## Target volume per atom within crystals of two elements

Task: among 10 crystals of two elements, find one with a volume per atom of 39.805 Å³ to within 0.800 Å³. Candidates are calculated one after another with revPBE+D3 in SIESTA. The mean atomic mass of each candidate is already known:

| candidate | mean atomic mass (u) |
|---|---|
| LaI3 (P6_3/m) | 130 |
| La2O3 (P-3m1) | 65 |
| LaBr3 (P6_3/m) | 95 |
| LaCl3 (P6_3/m) | 61 |
| MgCl2 (R-3m) | 32 |
| ZnO (wurtzite) | 41 |
| Sb2S3 (R-3m) | 68 |
| GeO2 (rutile) | 35 |
| MgF2 (Pbcn) | 21 |
| Na2O (Pnma) | 21 |

In earlier results for crystals of two elements, those with a higher mean atomic mass mostly showed a larger volume per atom. So we lean on the mean atomic mass when choosing. First candidate: LaCl3, with a volume per atom of 26.503 Å³. Too low, so we chose LaI3, with a higher mean atomic mass of 130 u. It gives 39.291 Å³. This is the crystal we were looking for, found after two runs.